Which of 13 crystals of four elements has a formation energy of -1.0474 eV/atom, within 0.1000 eV/atom? To answer this, the formation energy of one candidate after another is calculated with PBEsol in Quantum ESPRESSO. The table below gives the known mean atomic mass of every candidate.

| candidate | structure | mean atomic mass (u) |
|---|---|---|
| MgZn3CdSe5 | R3m | 73 |
| Zr2HfTi2N5 | R-3m | 53 |
| Cs2SnPbI6 | P4/mmm | 135 |
| GaBSbP3 | P3m1 | 49 |
| Ta2NbRuN4 | Pmm2 | 76 |
| MgZrInIr | F-43m | 106 |
| Zr7HfC5N3 | Cm | 57 |
| Sr2ZrSnO6 | I4/m | 48 |
| BaCuTeF | P4/nmm | 87 |
| Na2AlCoO4 | C2/m | 24 |
| ScHf5FeSb2 | Amm2 | 137 |
| Y2ScAlO6 | R-3 | 35 |
| TiTaSi2Ge2 | C2 | 72 |

Among crystals of four elements, a higher mean atomic mass has mostly gone together with a higher formation energy in earlier results, and the search uses this as a guide. Starting with TiTaSi2Ge2, we obtain -0.4971 eV/atom. The value is above the target. The next candidate therefore has a lower mean atomic mass: Zr2HfTi2N5, at 53 u, gives -1.9290 eV/atom. As the result falls short of the target, we turn to a crystal with a higher mean atomic mass, namely Zr7HfC5N3 (57 u), which yields -1.3761 eV/atom. After three runs, the search ends without a match. The results so far, taken together with the rule that guided the search, indicate that the wanted crystal should have a mean atomic mass between 57 u and 72 u. None of the untried candidates falls in that range, however. The closest result was that of Zr7HfC5N3, at -1.3761 eV/atom.